### Selection among crystals that contain tellurium by Young's modulus

To find a crystal with a Young's modulus of 60 GPa (tolerance 1 GPa) among 11 crystals that contain tellurium, we calculated candidates individually with HISS in the unnamed plane-wave code.

Earlier calculations provide the mean nearest-neighbour distance for every candidate, as given below.

| candidate | mean nearest-neighbour distance (Å) |
|---|---|
| Mg2GaAgTe4 (I-42m) | 2.6851 |
| Ga2CuAgTe2SeS (P1) | 2.4320 |
| GaInAg2TeSe3 (P1) | 2.5211 |
| ZnCd3Te4 (P3m1) | 2.7583 |
| Zn2AlAgTe4 (I-42m) | 2.6460 |
| Be4CdTe5 (I-4m2) | 2.4848 |
| Ga2CuAgTe2S2 (C2) | 2.4262 |
| Zn2AlAuTe4 (I-42m) | 2.6404 |
| Zn3In3As2PTe3 (Cm) | 2.5005 |
| Zn3In3AsP2Te3 (Cm) | 2.4834 |
| NaZn2AlTe4 (I-42m) | 2.6697 |

For crystals that contain tellurium, earlier results indicate that the Young's modulus is mostly lower where the mean nearest-neighbour distance is larger. This served as a guide in the search. Starting with Zn3In3As2PTe3, we obtain a Young's modulus of 78 GPa. Being too high, the value calls for a larger mean nearest-neighbour distance. For Zn2AlAuTe4, with 2.6404 Å, the result is 66 GPa. Assuming a linear relation between the last two points, the target corresponds to a mean nearest-neighbour distance of roughly 2.7104 Å. Among the candidates left, Mg2GaAgTe4 is closest at 2.6851 Å, and it yields 43 GPa. Following the linear estimate of about 2.6521 Å for the mean nearest-neighbour distance, the next candidate was Zn2AlAgTe4 (2.6460 Å), which yields 59 GPa. No other candidates were needed, because this crystal meets the target of 60 GPa within the tolerance.